Candidates from crystals of the Cu3Au type that contain gold with a target lattice parameter a

One candidate at a time, the lattice parameter a of 14 crystals of the Cu3Au type that contain gold is calculated with PET-OMAD-S in UPET 0.3.1 until one comes to 4.03 Å, within 0.02 Å.

Known values of mean atomic mass for the candidates:

```
candidate  mean atomic mass (u)
NiAu3                    162.40
AuHg3                    199.69
Li3Au                     54.45
Au3As                    166.46
V3Au                      87.45
Au3Pd                    174.33
GaAu3                    165.16
CdAu3                    175.83
AlAu3                    154.47
AuPd3                    129.06
Cd3Au                    133.55
LiAu3                    149.46
AuPt3                    195.55
Cu3Au                     96.90
```

Earlier results for crystals of the Cu3Au type that contain gold show that those with a higher mean atomic mass mostly have a larger lattice parameter a. This guides the choice.

Run 1 is AuHg3. Its lattice parameter a is 4.34 Å. This is too high, so the next candidate has a lower mean atomic mass: AuPd3, with 129.06 u. It gives 3.93 Å. A straight line through the last two results puts the target at a mean atomic mass of about 146.29 u. Of the remaining candidates, LiAu3 comes nearest, with 149.46 u. It gives 3.98 Å. From the last two points, a linear estimate points to a mean atomic mass of roughly 169.86 u. Au3As, with 166.46 u, is the nearest candidate left. Its result is 4.11 Å. The straight line through the last two results reaches the target at a mean atomic mass of about 156.00 u, and AlAu3 (154.47 u) is closest among those left. It gives 4.04 Å. This is the crystal sought, and the search ends.